The search is among 12 crystals that contain aluminium. The target is a Young's modulus of 82 GPa, within 1 GPa. Calculations are made singly, with GFN1-xTB in tblite.

For each candidate, mean nearest-neighbour distance has already been calculated. The results are given in the table.

```json
[
  {"candidate": "AlGaIn3P5", "structure": "C222_1", "mean nearest-neighbour distance (Å)": 2.4878},
  {"candidate": "Al2AsP", "structure": "P-3m1", "mean nearest-neighbour distance (Å)": 2.5452},
  {"candidate": "Al8As5P3", "structure": "R3m", "mean nearest-neighbour distance (Å)": 2.3964},
  {"candidate": "AlIn3P4", "structure": "P-4m2", "mean nearest-neighbour distance (Å)": 2.5093},
  {"candidate": "AlGa2In3P6", "structure": "P31m", "mean nearest-neighbour distance (Å)": 2.4352},
  {"candidate": "Al6Ga2As7P", "structure": "Cm", "mean nearest-neighbour distance (Å)": 2.4121},
  {"candidate": "Al2Ga2SbAs2P", "structure": "Cm", "mean nearest-neighbour distance (Å)": 2.4228},
  {"candidate": "Al4AsP3", "structure": "Amm2", "mean nearest-neighbour distance (Å)": 2.3924},
  {"candidate": "Al3Ga4As7", "structure": "P1", "mean nearest-neighbour distance (Å)": 2.4402},
  {"candidate": "Al2Ga2AsP3", "structure": "Fmm2", "mean nearest-neighbour distance (Å)": 2.4028},
  {"candidate": "AlIn3P4", "structure": "P3m1", "mean nearest-neighbour distance (Å)": 2.5122},
  {"candidate": "Al2Ga2SbAs3", "structure": "Cm", "mean nearest-neighbour distance (Å)": 2.4617}
]
```

It has been found for crystals that contain aluminium that, where the mean nearest-neighbour distance is larger, the Young's modulus is mostly lower. This guides the search. The first candidate is Al6Ga2As7P. Its Young's modulus comes out as 77 GPa. The result is too low. A smaller mean nearest-neighbour distance is therefore sought. Al8As5P3 is chosen (2.3964 Å), and it gives 82 GPa. This crystal is accordingly the one looked for, and no further crystals are examined.